This section follows a search among 13 crystals that contain copper for a volume per atom of 19.891 Å³, within 0.400 Å³, in which the candidates are calculated one at a time with SevenNet-l3i5 in SevenNet 0.13.0.

The candidates are listed below together with their mean atomic mass, which is known already.

| candidate | mean atomic mass (u) |
|---|---|
| CoCu3 (Fm-3m) | 62.4 |
| CaZrCu2Sn2 (R3m) | 82.6 |
| Al6Ni5Cu (Cmmm) | 43.2 |
| Cu6SnSb (P4/mmm) | 77.7 |
| AlCu2 (I4/mmm) | 51.4 |
| Cu2Te (Cmcm) | 84.9 |
| LiCu3 (I4/mmm) | 49.4 |
| Al4Ni3Cu (R-3m) | 43.4 |
| In5CuSe8 (F-43m) | 90.7 |
| Ni2Cu3 (C2/m) | 61.6 |
| BaMnCu2 (P4/mmm) | 79.8 |
| Cu2PbO2 (C2/c) | 73.3 |
| AlCu6Sn (Pmm2) | 65.9 |

Among crystals that contain copper, a higher mean atomic mass has mostly gone together with a larger volume per atom in earlier results. The search makes use of this tendency.

Taking Cu2PbO2 as the first candidate, we obtain a volume per atom of 15.754 Å³. This is too low, so a crystal with a higher mean atomic mass comes next: Cu2Te, whose mean atomic mass is 84.9 u. It gives 21.252 Å³. A linear estimate through the last two points gives a mean atomic mass of about 82.0 u for the target. The remaining candidate closest to this is CaZrCu2Sn2, with 82.6 u, and the calculation gives 21.625 Å³. The result for CaZrCu2Sn2 has moved away from the target, against the rule of thumb, so the mean atomic mass cannot be all that counts. The search nevertheless goes on. Being too high, this points towards a lower mean atomic mass. The candidate Cu6SnSb, with a mean atomic mass of 77.7 u, gives 14.615 Å³. Taking the last two results as lying on a straight line, one expects the target near a mean atomic mass of 81.4 u. We therefore calculate BaMnCu2, whose mean atomic mass of 79.8 u is the closest left, and obtain 19.771 Å³. This meets the target 19.891 Å³ within the tolerance, and the search among the crystals concludes after five runs.